We search 9 crystals that contain oxygen for a maximum zone-centre phonon frequency without LO shift of 583 cm⁻¹, within 6 cm⁻¹. One candidate is calculated at a time, with PBE+D3 in VASP 6.6.1. The following table gives the known volume per atom of the candidates. All values are from earlier calculations.

\begin{tabular}{lr}
\hline
candidate & volume per atom (Å³) \\
\hline
Mg3ZnO4 (Cmmm) & 9.486 \\
ZnCdO2 (P3m1) & 14.442 \\
KNa2AgO2 (I4mm) & 18.376 \\
CuAgO (Cmme) & 15.543 \\
Na2TlAgO2 (I4mm) & 17.861 \\
Na2InAgO2 (I4mm) & 17.416 \\
GaInCu2O4 (P-3m1) & 12.620 \\
BaSnO3 (cubic perovskite) & 14.373 \\
HgSnCO (R3m) & 17.070 \\
\hline
\end{tabular}

For crystals that contain oxygen, earlier results link the two properties. Those with a larger volume per atom mostly have a lower maximum zone-centre phonon frequency without LO shift. The next candidate is chosen on this basis. The first candidate is KNa2AgO2. Its maximum zone-centre phonon frequency without LO shift comes out as 518 cm⁻¹. This is too low. So a crystal with a smaller volume per atom is next: CuAgO, with 15.543 Å³. It gives 647 cm⁻¹. A straight line through the last two results puts the target at a volume per atom of about 16.949 Å³. Among those left, HgSnCO comes nearest (17.070 Å³). It gives 582 cm⁻¹. The search is complete. This is the crystal it was looking for.